**Tuning the density of GaP (wurtzite) by biaxial strain in the (0001) plane**

For GaP (wurtzite), the biaxial strain in the (0001) plane that gives a density of 4.14 g/cm³, within 0.01 g/cm³, is sought with PBE+D2 calculations in ABINIT. Runs can be made at 0, +1, +2 and +3 % and at no other settings.

A first calculation at +3 % yields 4.01 g/cm³. Because stretching a crystal usually lowers its density, a value that is too low points to +1 %. That setting gives 4.14 g/cm³. That is close enough to 4.14 g/cm³, within tolerance, so no further run is made.